Finding the biaxial strain in the (10-10) plane that gives AlInO3 (R32) the band gap we want

Here we're looking for the biaxial strain in the (10-10) plane that gives AlInO3 (R32) a band gap of 2.40 eV, within 0.02 eV. The calculations are done with PBEsol in Quantum ESPRESSO. We can only run it at -2, -1, 0, +1 and +2 %, so those are the settings to pick from.

At -1 %, the result is 2.56 eV. We're over the target. To see which way things go, we try +1 %, and that gives 2.44 eV.

From a straight line through the last two runs, the target should be around +1.7 %. We run at +2 %, the nearest available setting, and get 2.33 eV. We end up between +1 % and +2 %, two adjacent settings whose results straddle 2.40 eV. Neither is close enough. If we pick the nearer, that's +1 % at 2.44 eV, and a straight line between the two results crosses the target at around +1.4 %.